I have 10 crystals of space group P4/mmm that contain bromine to choose from, and I want one with a maximum zone-centre phonon frequency without LO shift of 86.85 cm⁻¹ within 10.00 cm⁻¹. I compute the maximum zone-centre phonon frequency without LO shift for one candidate at a time, with PET-OMAD-S in UPET 0.3.1.

I start from earlier calculations, which give the mean nearest-neighbour distance for every candidate:

| candidate | mean nearest-neighbour distance (Å) |
|---|---|
| K3I2Br | 3.56 |
| CsCaIBr2 | 3.10 |
| SrLi4Se2Br2 | 2.61 |
| Ag2PdBr4 | 2.59 |
| CsLiPb2Br6 | 3.15 |
| LuBi2BrO4 | 2.39 |
| CsRbIBr | 3.60 |
| Li2BrCl | 2.62 |
| K2PtBr4 | 2.70 |
| Sr2LiCBr | 2.58 |

To choose the next candidate, I relied on earlier results for crystals of space group P4/mmm that contain bromine: in these, a larger mean nearest-neighbour distance mostly comes with a lower maximum zone-centre phonon frequency without LO shift.

First I calculated SrLi4Se2Br2, and the maximum zone-centre phonon frequency without LO shift is 458.86 cm⁻¹. Since the result is too high, I moved to CsRbIBr, whose mean nearest-neighbour distance is larger at 3.60 Å. The result is 81.59 cm⁻¹. This is the crystal I was looking for, so the search ends after two runs.